For Hf3CrMo2N6 (P3m1), we searched for the strain along [11-20] under uniaxial stress that brings the uniaxial stress to -5.622 GPa, allowing a deviation of 0.500 GPa, using SevenNet-l3i5 as implemented in SevenNet 0.13.0. Runs are available at -2, -1, +1 and +2 % and at no other settings.

Our first calculation was done at -1 %. It yields -2.650 GPa. The value so far is too high. Since more stretching needs more tensile stress, the next run moved to -2 %, which gave -5.478 GPa. This is within the tolerance of the target value, so the search ends here after two runs.